# Choosing among sodium-doped crystals to match a set change in volume per atom

Using PET-OMat-S in UPET 0.3.1, we look through 12 sodium-doped crystals one by one for a change in volume per atom of 3.25 %, within 0.20 %.

The distance to the site's neighbours of each candidate is already known from earlier calculations and is listed below.

```
candidate	crystal structure	defect	mean distance to neighbours (Å)
KNbO3	Amm2	Na-doped, cell of 30 atoms	2.89
ZrHf	WC type	Na-doped, cell of 36 atoms	3.23
TaC	rock salt	Na-doped, cell of 54 atoms	2.31
SiO2	P4_2/mnm	Na-doped, cell of 48 atoms	2.07
HfNb2CN2	P-3m1	Na-doped, cell of 24 atoms	2.32
SrGe2PbO6	P4/mmm	Na-doped, cell of 40 atoms	2.74
Zr3HfC3N	R3m	Na-doped, cell of 32 atoms	2.42
ZrCo2Si2	I4/mmm	Na-doped, cell of 25 atoms	3.00
Rb2MgF4	I4/mmm	Na-doped, cell of 35 atoms	2.31
TiN	rock salt	Na-doped, cell of 54 atoms	2.22
CaCd2P2	P-3m1	Na-doped, cell of 30 atoms	3.05
LiO	P6_3/mmc	Na-doped, cell of 72 atoms	2.26
```

Earlier results for sodium-doped crystals show that those with a larger distance to the site's neighbours mostly have a smaller change in volume per atom, which guides the choice.

1. The search begins with Na-doped ZrHf, giving 0.25 %.
2. Since the value is too low, a crystal with a smaller distance to the site's neighbours comes next. That is Na-doped HfNb2CN2, at 2.32 Å, and it yields -0.52 %.
3. Contrary to the rule of thumb, Na-doped HfNb2CN2 takes us further from the target. The distance to the site's neighbours evidently does not decide everything, and we carry on. Since the value is too low, a crystal with a smaller distance to the site's neighbours comes next. That is Na-doped SiO2, at 2.07 Å, and it yields 3.28 %.

This is the crystal we were looking for, so the search ends here.